Given 14 point defects in crystals that contain nitrogen, we look for one whose substitution energy equals 5.70 eV within 0.30 eV, calculating candidates one by one with PBEsol in VASP 6.6.1. Earlier calculations give the following values of change in volume per atom for the candidates.

<table>
<tr><th>candidate</th><th>crystal structure</th><th>defect</th><th>change in volume (%)</th></tr>
<tr><td>WMo3N4</td><td>P-6m2</td><td>P-doped, cell of 32 atoms</td><td>2.985</td></tr>
<tr><td>Si3N4</td><td>P6_3/m</td><td>In-doped, cell of 28 atoms</td><td>4.802</td></tr>
<tr><td>VMoN2</td><td>P-6m2</td><td>Sb-doped, cell of 32 atoms</td><td>2.615</td></tr>
<tr><td>HfN</td><td>zinc blende</td><td>C-doped, cell of 32 atoms</td><td>0.310</td></tr>
<tr><td>ScInN2</td><td>R-3m</td><td>C-doped, cell of 28 atoms</td><td>0.781</td></tr>
<tr><td>Li4NF</td><td>I4_1/a</td><td>C-doped, cell of 48 atoms</td><td>1.698</td></tr>
<tr><td>Sc3Al2GaN6</td><td>Cm</td><td>In-doped, cell of 24 atoms</td><td>3.872</td></tr>
<tr><td>Sc4In3N7</td><td>C2/m</td><td>O-doped, cell of 28 atoms</td><td>0.025</td></tr>
<tr><td>HfTi2N3</td><td>P-3m1</td><td>V-doped, cell of 24 atoms</td><td>−0.697</td></tr>
<tr><td>HfMoCN</td><td>P-6</td><td>Ru-doped, cell of 36 atoms</td><td>−0.284</td></tr>
<tr><td>Si3Ge3N8</td><td>P3</td><td>Al-doped, cell of 28 atoms</td><td>0.255</td></tr>
<tr><td>MoN</td><td>P6_3/mmc</td><td>W-doped, −0.8% biaxial strain in the (0001) plane, cell of 32 atoms</td><td>0.105</td></tr>
<tr><td>TaNbN2</td><td>Pmm2</td><td>P-doped, cell of 32 atoms</td><td>2.937</td></tr>
<tr><td>InAlN2</td><td>R3m</td><td>O-doped, cell of 28 atoms</td><td>0.383</td></tr>
</table>

For point defects in crystals that contain nitrogen, earlier results indicate that the substitution energy is mostly higher where the change in volume per atom is larger. The choice of candidates follows this trend.

For V-doped HfTi2N3, the first candidate, the calculation gives 1.60 eV. The result falls short of the target. We therefore choose C-doped Li4NF, whose change in volume per atom is larger (1.698 %), and obtain 4.14 eV. Linear estimate from the last two points: a change in volume per atom of about 3.169 %. The closest remaining candidate is P-doped WMo3N4, at 2.985 %, which gives 2.18 eV. This departs from the rule of thumb, since the result for P-doped WMo3N4 moved away from the target. The change in volume per atom is not all that counts. The search continues. As the result lies below the target, In-doped Si3N4 is chosen next for its larger change in volume per atom of 4.802 %. It yields 5.93 eV. The result meets the target of 5.70 eV, so this is the crystal that was looked for.